We look for the share of In replaced by Ga at which InP (zinc blende) has a lattice parameter a of 5.43 Å. A difference of 0.02 Å is allowed. The runs use LDA in GPAW. Only a fixed set of settings can be used. These are 0, 25, 50, 75 and 100 %.

We begin with 25 % and obtain 5.72 Å. The result is too high, and one run cannot tell us which way to move. At 0 % we get 5.82 Å. By a straight line through the last two runs, the target lies near 97 %. The nearest setting is 100 %. It yields 5.44 Å. This meets the target. The search is over after three runs.

The following table collects the runs described above. The first run made is at the top.

<table>
<tr><th>share replaced (%)</th><th>a (Å)</th></tr>
<tr><td>25</td><td>5.72</td></tr>
<tr><td>0</td><td>5.82</td></tr>
<tr><td>100</td><td>5.44</td></tr>
</table>